Among 11 crystals that contain yttrium, which one has a mean nearest-neighbour distance of 2.1072 Å, within 0.0500 Å? To answer this, we calculate the mean nearest-neighbour distance with rev-vdW-DF2 in VASP, one candidate after another.

Each candidate is listed with its mean atomic mass, which is known beforehand.

```
candidate    structure  mean atomic mass (u)
YCl               R-3m                 62.18
Y2HfB6            R-3m                 46.80
YAlB2N4           P3m1                 24.19
YAlBN3            P3m1                 28.12
YTaSe4           P-6m2                 97.62
YGe2SbSe5         P3m1                 83.42
YGa3        Cu3Au type                 74.52
YGe2SbTe5         P3m1                110.44
YZn2       cubic Laves                 73.22
YNbTe2Se2        P-6m2                 99.16
YCl        zinc blende                 62.18
```

The choice is guided by a trend. For crystals that contain yttrium, those with a higher mean atomic mass mostly show a larger mean nearest-neighbour distance.

The first candidate is YNbTe2Se2. Its mean nearest-neighbour distance comes out as 2.8247 Å. The value is too high. A lower mean atomic mass is called for, so YCl (R-3m) comes next (62.18 u). The result is 2.7625 Å. The result lies above the target. We therefore turn to a crystal with a lower mean atomic mass: YAlB2N4, at 24.19 u. Its value is 1.7497 Å. On a linear estimate, the target corresponds to a mean atomic mass of about 37.60 u. The nearest remaining candidate is Y2HfB6, with a mean atomic mass of 46.80 u. It yields 2.0915 Å. The search is complete after four runs. This is the crystal sought.